# Picking one of the crystals that contain selenium by its effective electron mass

The task is to pick out, from 12 crystals that contain selenium, a crystal whose effective electron mass is 0.30 mₑ within 0.02 mₑ. Each candidate is calculated in turn with PBEsol, using CP2K. The relaxation of the structures was done separately, with PBE, before these calculations.

The table below lists the band gap for each candidate, taken from earlier calculations.

| candidate | structure | band gap (eV) |
|---|---|---|
| CsCrP2Se7 | C2 | 0.726 |
| Li2GeSeS2 | Cc | 1.807 |
| Li2GeSe3 | Cc | 1.485 |
| MgMn2Se3 | Cmcm | 0.723 |
| Li2GeSe2S | Cc | 1.581 |
| NaBiSeS | Pmn2_1 | 0.788 |
| YTlSeO | Pmm2 | 0.390 |
| ZnCd3Te2Se2 | Cmm2 | 0.325 |
| Cd6Te5Se | P31m | 0.382 |
| Zn4CdSeS4 | R3m | 0.490 |
| Zn8Te3Se3S2 | Pm | 0.299 |
| Li4Ge2Se5S | P1 | 1.551 |

For crystals that contain selenium, earlier results suggest that the band gap and the effective electron mass mostly rise together: a larger band gap tends to mean a larger effective electron mass. I chose the candidates with this in mind.

The first calculation, for Cd6Te5Se, gave 0.04 mₑ. Too low, so the search moved to a larger band gap. The next candidate, Li2GeSe3 with 1.485 eV, gave 0.33 mₑ. The value is too high, so the next choice was NaBiSeS, whose band gap is smaller at 0.788 eV. It came out at 0.30 mₑ. Since that is close enough to 0.30 mₑ, this crystal is the one the search was meant to find, and the search ends after three runs.